## Finding the biaxial strain in the (100) plane at which CaYPS (P4/mmm) reaches a target volume per atom

The question for CaYPS (P4/mmm) is this: at which biaxial strain in the (100) plane does its volume per atom come to 21.91 Å³, within 0.04 Å³? Calculations with PBEsol in GPAW 26.7.0 will tell us. In answering this, we are restricted to the settings at which a run can be made, namely -2.4, -1.6, -0.8 and 0 %.

The search opens with a run at 0 %, which gives 22.16 Å³. We know that stretching a crystal usually gives it more volume. With the current value too high, this points us toward −1.6 %, and the run there gives 21.68 Å³. Fitting a straight line to the last two points, we expect the target at about −0.83 %, so the next run is at −0.8 %, the nearest available setting. It yields 21.92 Å³. That falls within the tolerance, so no further runs are needed, and the search is complete after three runs.